PBE calculations in VASP, one candidate at a time, are used to find which of 13 crystals that contain tin reaches a volume per atom of 23.94 Å³ within 0.60 Å³. Known values of mean atomic mass for all candidates are given below.

| candidate | mean atomic mass (u) |
|---|---|
| LaNbSn2O6 (P4/mmm) | 57 |
| SnPb3Se2S2 (Pmmm) | 120 |
| Si9Sn5 (R3m) | 60 |
| TbFeNi2Sn2 (Amm2) | 95 |
| GeSnO4 (P2_1) | 43 |
| HfGeSn2O8 (Cm) | 51 |
| GeSn2 (P-3m1) | 103 |
| Si2Ge5Sn3 (R3m) | 78 |
| MgMnNi4Sn2 (P4/mmm) | 69 |
| SrSnO3 (Pnma) | 51 |
| Ge2SnSe3 (P-3m1) | 83 |
| MnCu2SnSe4 (Pmm2) | 77 |
| CdSnO2 (P2_1/m) | 66 |

Earlier results show that crystals that contain tin with a higher mean atomic mass mostly have a larger volume per atom. The selection follows this trend.

For SrSnO3, the first candidate, the volume per atom is 13.79 Å³. The value is too low. Ge2SnSe3, with a higher mean atomic mass (83 u), gives 24.35 Å³. This crystal meets the target of 23.94 Å³, ending the search after two runs.